The search covers 11 crystals that contain lanthanum. Target: a band gap of 1.77 eV, tolerance 0.10 eV. Each candidate is calculated separately with PBE in GPAW 26.7.0. The crystal structures were relaxed beforehand with a different method, PBEsol.

The mean atomic mass of each candidate is already known and is listed below.

| candidate | mean atomic mass (u) |
|---|---|
| LiLaW2Se8 (I-4) | 95.44 |
| KLaHf2O6 (P4/mmm) | 63.10 |
| La2ZrPbO6 (R32) | 67.22 |
| LaCuO2 (R-3m) | 58.61 |
| LaTiSi2 (Pmn2_1) | 60.74 |
| SrLaGaO4 (I4mm) | 51.46 |
| LaIn2SbO6 (P-3m1) | 58.63 |
| La4Mn3FeSi4 (Pmm2) | 74.05 |
| LaNbO4 (I4_1/a) | 49.30 |
| LiLaAu4Ge4 (P4mm) | 122.42 |
| La2MgTiO6 (P2_1/c) | 44.60 |

Within crystals that contain lanthanum, earlier results link a higher mean atomic mass to a smaller band gap in most cases. The selection relies on this. The search starts with LaNbO4, which gives 4.15 eV. The last value is too high. Moving to a higher mean atomic mass, the next candidate is La4Mn3FeSi4, with 74.05 u. It gives 0.00 eV. By a linear estimate from the last two results, the target lies at a mean atomic mass near 63.49 u. KLaHf2O6, at 63.10 u, is the closest remaining candidate and gives 3.53 eV. Joining the last two results by a straight line gives a mean atomic mass of roughly 68.56 u for the target. The closest candidate left is La2ZrPbO6, with 67.22 u. It gives 1.80 eV. This crystal satisfies the requirement, so no further candidates are checked. Total: four runs.